# Finding the biaxial strain in the (001) plane at which TaVH (Cm) has the desired density

Runs with PBEsol in GPAW 26.7.0 were used to locate the biaxial strain in the (001) plane at which the density of TaVH (Cm) equals 11.908 g/cm³ to within 0.010 g/cm³. Only -3, -2, -1 and 0 % are available as settings for the runs.

Starting at -1 %, the result is 11.703 g/cm³.

So far the value is too low. The next setting follows from the fact that stretching a crystal usually lowers its density, which points to -3 %. Its result is 11.911 g/cm³. That meets the target within the tolerance, and the search ends there.